We seek, among 10 crystals that contain sulfur, a crystal whose minimum direct gap is 1.43 eV, to within 0.10 eV. Candidates are calculated one after another with HSE06+D3(BJ) in VASP 6.6.1. The structures used here come from an earlier relaxation with r2SCAN+D3(BJ). We know the mean atomic mass of all candidates beforehand. It is given in the table.

| candidate | mean atomic mass (u) |
|---|---|
| AsS (C2/c) | 53.49 |
| GaInS3 (Cmc2_1) | 56.14 |
| ZrSn3S8 (Cm) | 58.65 |
| CS2 (Pbcn) | 25.38 |
| ZrSn2Se2S4 (C2/m) | 68.31 |
| HgH3CSO3 (C2/c) | 32.85 |
| Sn4TeS7 (P3m1) | 68.91 |
| GeSeS (P2/m) | 61.22 |
| GaS (R3m) | 50.89 |
| Cu2Bi2SeSO2 (P4mm) | 86.01 |

Among crystals that contain sulfur, a higher mean atomic mass has in earlier results mostly gone together with a smaller minimum direct gap. The search draws on this tendency.

1. The first candidate is Sn4TeS7. Its minimum direct gap comes out as 1.55 eV.
2. The value lies above the target. A higher mean atomic mass is called for, and Cu2Bi2SeSO2, at 86.01 u, gives 1.49 eV.

With this result the target is met within the tolerance. This crystal is the answer, and the search took two runs.